Here we search for the strain along [110] under uniaxial stress that brings the mean nearest-neighbour distance of NaF (rock salt) to 2.305 Å, to within 0.001 Å. Each trial is a calculation with PET-OMat-S+D3(BJ) in UPET 0.3.1. Only -3, -2, -1 and 0 % are available as settings for the runs, and any answer must be chosen from among them.

Our first calculation, at −2 %, yields 2.298 Å. Since the result so far is too low and since stretching a crystal usually moves its atoms apart, the sensible next step is 0 %. Running it gives 2.311 Å. A straight line through the last two runs reaches the target at about −0.9 %. The nearest setting available is −1 %, and it gives 2.304 Å. The result lies within the tolerance, which means the search is finished. Reaching 2.305 Å took three runs.

The table below lists every run described above, in the order in which we carried them out.

| strain (%) | mean nearest-neighbour distance (Å) |
|---|---|
| −2 | 2.298 |
| 0 | 2.311 |
| −1 | 2.304 |